Finding a crystal with a given minimum direct gap among single layers

Among 12 single layers, we look for one with a minimum direct gap of 1.93 eV ± 0.07 eV. Candidates are calculated one by one with r2SCAN+SOC in the unnamed code.

Known mean nearest-neighbour distances from earlier calculations, one per candidate:

```
candidate	mean nearest-neighbour distance (Å)
TiS2	2.42
Cu2SO4	1.59
GaInS2	2.43
WMoS4	2.40
GaInTe2	2.69
MoO2	2.03
WMoTe4	2.73
WO2	2.03
HfSe2	2.69
WS2	2.41
WMoSe4	2.53
TaRhS4	2.38
```

The choice follows a trend from earlier results for single layers: where the mean nearest-neighbour distance is larger, the minimum direct gap is mostly smaller. The first candidate is TiS2, with a minimum direct gap of 0.61 eV. Since the value falls short of the target, we pick Cu2SO4, with a smaller mean nearest-neighbour distance of 1.59 Å. Its result is 2.70 eV. The result lies above the target. A crystal with a larger mean nearest-neighbour distance comes next, MoO2 (2.03 Å), and gives 1.93 eV. MoO2 gives 1.93 eV and thus meets the target of 1.93 eV.